# CaGeH2O4 (I-42d): finding the pressure that gives a chosen band gap

This section determines the pressure at which CaGeH2O4 (I-42d) attains a band gap of 5.35 eV, with a tolerance of 0.02 eV. All runs use LAK in VASP. A separate relaxation with r2SCAN supplied the crystal structures. Calculations can be run only at the settings 0, 3, 6 and 9 GPa.

A first calculation at 0 GPa gives 5.10 eV. The opening run sat at one end of the range of settings. Its value is too low. This leaves only the settings on one side. The search continues with 3 GPa, which yields 5.24 eV.

By a linear estimate, the target lies at about 5.4 GPa. The closest setting we can use is 6 GPa, which gives 5.36 eV. With this result the target is met within the tolerance. In total the search took three runs.